Biaxial strain in the (010) plane and the density of Al2InN3 (Cm)

The task is to find the biaxial strain in the (010) plane that brings the density of Al2InN3 (Cm) to 4.62 g/cm³. A deviation of up to 0.01 g/cm³ is accepted. We use SevenNet-l3i5 in SevenNet. Only the settings 0, +1, +2 and +3 % are available for runs.

First, a run at 0 %. It gives 4.74 g/cm³. The value so far is too high. It is known that stretching a crystal usually lowers its density. The next run therefore used +1 % and gave 4.68 g/cm³. By a linear estimate from the last two runs, the target lies near +2.0 %. The closest setting is +2 %. Its result is 4.62 g/cm³. This is within the tolerance, and the search ends.

The following table gives every run, in the order of calculation.

```
strain (%)  density (g/cm³)
0                      4.74
1                      4.68
2                      4.62
```